To find out at which biaxial strain in the (0001) plane the density of IrMo (R-3m) equals 15.69 g/cm³ to within 0.05 g/cm³, a series of PBEsol calculations was run in VASP 6.6.1. Only the settings 0, +1.5, +3 and +4.5 % were available for the runs.

I started with a run at 0 %, which gives 16.37 g/cm³.

It is known that stretching a crystal usually lowers its density. As the current value was too high, this pointed towards +3 %, and that run returned 15.69 g/cm³. Since this result lies within the tolerance, the search was complete after two runs.